I wanted to know at which biaxial strain in the (001) plane the in-plane stress of TaW4Si9Ge (I4mm) would come to 4.69 GPa, within 0.50 GPa. This was worked out with PBE calculations in VASP. Runs were possible only at the settings -1, -0.5, +0.5 and +1 %, so the calculations were limited to these values.

The search began at -0.5 %, with a result of -2.36 GPa. At this point the value was too low. From physics, more stretching needs more tensile stress. Following this, +0.5 % was run next and gave 2.26 GPa.

The last two runs, joined by a straight line, pointed to about +1.03 %. Since the nearest available setting was +1 %, the run was made there. It gave 4.42 GPa. The result was within the tolerance, and the search ended here after three runs.